**On the strain along [001] under uniaxial stress required for a given mean nearest-neighbour distance of HfSi2GeSn2N8 (Cm)**

The question considered here is which strain along [001] under uniaxial stress gives HfSi2GeSn2N8 (Cm) a mean nearest-neighbour distance of 1.9028 Å, to within 0.0006 Å. It is answered with PBEsol calculations carried out in Quantum ESPRESSO. The set of settings at which calculations were possible is limited to -1.6, -0.8, 0, +0.8 and +1.6 %.

The search begins at +0.8 %, where the value obtained is 1.9055 Å.

The value obtained so far is too high. Since stretching a crystal usually moves its atoms apart, the next run uses 0 %, which gives 1.9045 Å.

Drawing a straight line through the two most recent results suggests about -1.36 %. The run is therefore made at -1.6 %, the nearest available setting, and yields 1.8973 Å.

The results at -1.6 % and 0 % lie on either side of the target, so the next run is placed between them, at -0.8 %. It gives 1.9014 Å.

No available setting meets the target. The target of 1.9028 Å lies between the results for the neighbouring settings -0.8 % and 0 %, yet neither result falls within the tolerance. The closer of the two is -0.8 %, with 1.9014 Å. Linear interpolation between them reaches the target at approximately -0.44 %.